At which strain along [001] under uniaxial stress does the volume per atom of Al4Co (I4/m) come to 13.841 Å³, within 0.007 Å³? Calculations with PBEsol in VASP 6.6.1 are used to answer this. Runs can be performed at -0.8, 0, +0.8 and +1.6 %, and at no other setting.

The first run, at 0 %, gives 13.890 Å³. It is known that stretching a crystal usually gives it more volume. As the value was too high, the search moved to -0.8 %, and the result was 13.846 Å³. This lies within the tolerance of the target value, and the search ends here.